The mean nearest-neighbour distance of Si2GeSn (Cm) should reach 2.452 Å within 0.001 Å. The biaxial strain in the (001) plane is varied to find the point. Method: GFN1-xTB, program: tblite. Calculations can be done for -1, -0.5, 0, +0.5 and +1 % and for no other settings.

First setting 0 %. The value comes out as 2.448 Å. Current value: too low. Since stretching a crystal usually moves its atoms apart, the search moves toward +1 %. The run at +1 % gives 2.456 Å. Drawing a straight line through the two latest runs points to about +0.50 %. So the next run is at +0.5 %, which gives 2.452 Å. +0.5 % gives 2.452 Å, which meets the target. Three runs were needed.